The target is a volume per atom of 11.902 Å³ for Sc2InN3 (Immm), with a tolerance of 0.007 Å³. We vary the strain along [010] under uniaxial stress and calculate each setting with PBE in VASP 6.6.1. The choice is limited to -3, -2, -1 and 0 %. Runs at other settings are not possible.

The search begins at 0 %, with a result of 12.050 Å³.

The result so far is too high, and stretching a crystal usually gives it more volume. On that basis the search continues with -1 %, which returns 11.999 Å³.

A straight line through the last two runs reaches the target at about -2.9 %. The nearest available setting is -3 %, which gives 11.905 Å³.

The result lies within the tolerance, which completes the search after three runs.

Below, the same runs are set out in a single table, in the order in which they were carried out.

```
strain (%),volume per atom (Å³)
0,12.050
-1,11.999
-3,11.905
```